**A target defect formation energy among point defects in crystals that contain scandium**

Among 15 point defects in crystals that contain scandium, we look for one with a defect formation energy of 10.046 eV, within 0.600 eV. The defect formation energy is calculated for one candidate at a time with r2SCAN in the unnamed code. Previous calculations have established the outward shift of the neighbours of every candidate. These values are collected in the following table.

| candidate | crystal structure | defect | mean outward shift of neighbours (Å) |
|---|---|---|---|
| YScCo4B4 | P4/mmm | Sc vacancy, cell of 39 atoms | -0.021 |
| ThSc3As4 | Pm-3m | Th vacancy, cell of 31 atoms | -0.094 |
| Sc8N5 | R-3m | Sc vacancy (site 3 of 4), cell of 51 atoms | 0.134 |
| ScZrAgS4 | Imma | S vacancy (next to 1 Ag, 1 Sc and 2 Zr), cell of 27 atoms | -0.427 |
| Sc4InN3 | P6_3/mmc | Sc-on-In antisite, cell of 48 atoms | 0.034 |
| LuScSi2O7 | C2 | O vacancy (site 2 of 4), cell of 32 atoms | -0.179 |
| Sc3AlGaN5 | Cm | Sc vacancy (site 2 of 3), cell of 29 atoms | 0.124 |
| Y2Sc4O9 | R3 | Y vacancy (7-fold site), cell of 59 atoms | 0.239 |
| Ba2ScPbO6 | Fm-3m | Sc-on-Ba antisite, cell of 30 atoms | -0.087 |
| YScInN3 | I4mm | N vacancy (next to 1 In, 4 Sc and 1 Y), cell of 29 atoms | 0.057 |
| ScAgSn | P-62m | Sn vacancy (next to 6 Ag and 3 Sc), cell of 26 atoms | -0.315 |
| Sc3AlCu2 | P4/mmm | Sc vacancy (8-fold site), cell of 23 atoms | 0.047 |
| ScHfTaO6 | P4_2nm | Ta vacancy, cell of 35 atoms | 0.269 |
| LuScTa2O8 | C2 | Ta vacancy (site 2 of 2), cell of 23 atoms | 0.142 |
| LuSc2F9 | Cmmm | F vacancy (site 3 of 4), cell of 23 atoms | -0.016 |

Previous results for point defects in crystals that contain scandium point to a pattern. Those with a larger outward shift of the neighbours tend to have a higher defect formation energy, and this pattern steers the search. The first candidate is the Sn vacancy in ScAgSn, whose defect formation energy comes out at 1.649 eV. Too low, so we move to a larger outward shift of the neighbours. The choice is the Sc vacancy in YScCo4B4, whose outward shift of the neighbours is -0.021 Å, and its result is 4.799 eV. The last result lies below the target, which calls for a larger outward shift of the neighbours. The candidate the Ta vacancy in LuScTa2O8, at 0.142 Å, yields 17.727 eV. Joining the last two results with a straight line points to an outward shift of the neighbours near 0.045 Å. The closest remaining candidate is the Sc vacancy in Sc3AlCu2, at 0.047 Å, which yields 2.216 eV. A linear estimate from the two latest results suggests an outward shift of the neighbours of roughly 0.095 Å. Among those not yet tried, the Sc vacancy in Sc3AlGaN5 is nearest, with 0.124 Å. Its result is 9.724 eV. That result lies within the tolerance, which makes this crystal the one being sought. The search ends after five runs.